### Search over biaxial strain in the (001) plane for a target volume per atom in GaSb (zinc blende)

This section follows a search for the biaxial strain in the (001) plane that brings the volume per atom of GaSb (zinc blende) to 29.121 Å³, with a tolerance of 0.060 Å³, based on M06-SX runs in VASP 6.6.1. Runs are available at -2, -1, 0, +1 and +2 % and at no other settings, which means the setting in question can only be one of these.

Starting at 0 %, the calculation gives 28.547 Å³. It is known that stretching a crystal usually gives it more volume. With the current value too low, this pointed the search toward +2 %, and the run there gave 29.148 Å³.

That is close enough to 29.121 Å³ to fall within the tolerance, and no further runs were needed. By interpolation between the runs, exactly 29.121 Å³ would fall at about +1.91 %.